Finding the right biaxial strain in the (0001) plane for the in-plane stress of MoTe2 (P6_3/mmc)

This search looks for the biaxial strain in the (0001) plane that gives MoTe2 (P6_3/mmc) an in-plane stress of -1.10 GPa, within 0.20 GPa. Each run is a calculation with optB88-vdW in SIESTA. The calculations could be run only at -1.5, -0.75, +0.75 and +1.5 %.

We start at +0.75 %. The result is 1.24 GPa.

So far the value is too high. Physics tells us that more stretching needs more tensile stress. That points the search toward -1.5 %. The run there gives -2.30 GPa.

The last two runs define a straight line. It hits the target at roughly -0.74 %. At -0.75 %, the nearest setting, the value is -1.09 GPa.

The value falls within the tolerance. With three runs, the search is complete.